Task: set the pressure so that the density of Sb (Pm-3m) is 7.3 g/cm³, within 0.1 g/cm³. Method: LDA. Program: CP2K. The available settings are 0, 2, 4, 6 and 8 GPa. No other setting can be run.

At 0 GPa, the first run gives 7.1 g/cm³. The value so far is too low. Since pressure raises the density, the next setting is 4 GPa. It gives 7.5 g/cm³. Drawing a straight line through the last two results points to about 2.0 GPa. The next run is at 2 GPa, the nearest possible. It gives 7.3 g/cm³. This is close enough. The search stops.